This entry looks for an electron affinity of 5.114 eV, to within 0.100 eV, among 16 films with (10-10) faces, calculating one candidate at a time with LDA in CP2K 2026.2. Structures were relaxed beforehand with PBEsol. Earlier calculations already give the band gap of every candidate, listed below.

```
candidate         crystal structure                    film  band gap (eV)
AlInO3(10-10)              P6_3/mmc                   5.6 Å           1.43
Ga2BN3(10-10)                     –   8 Å, B at the surface           2.15
SnC(10-10)                 wurtzite         6.1 Å, H-capped           2.54
AlN(10-10)                 wurtzite                   5.4 Å           2.66
GaAs(10-10)                wurtzite                  13.9 Å           0.70
In6PN5(10-10)                  P31m                  16.4 Å           0.26
ZnS(10-10)                   P6_3mc                  10.9 Å           0.84
ScGaN2(10-10)                  R-3m                   3.6 Å           0.94
MgO(10-10)                 P6_3/mmc                  18.1 Å           3.09
AlInCu2O4(10-10)              P-3m1                   5.3 Å           0.61
GaN(10-10)                        –  8 Å, Ga at the surface           1.64
Pb3Te2Se(10-10)               P-3m1                  11.6 Å           0.33
VAlC2(10-10)                 P6_3mc                   5.7 Å           0.39
KTlCl2(10-10)                 P-3m1                  11.2 Å           3.44
AlAs(10-10)                wurtzite                  17.4 Å           1.53
SiC(10-10)                   P6_3mc         5.3 Å, H-capped           3.20
```

Within films with (10-10) faces, earlier results mostly pair a larger band gap with a smaller electron affinity. The selection follows this.

Starting with SnC(10-10), the result is 2.087 eV. Too low. Next is Pb3Te2Se(10-10), which has a smaller band gap (0.33 eV), giving 4.415 eV. Since this falls short, a candidate with a smaller band gap is chosen: In6PN5(10-10) (0.26 eV), which returns 5.096 eV. Close enough to 5.114 eV. This crystal is the one, found after three runs.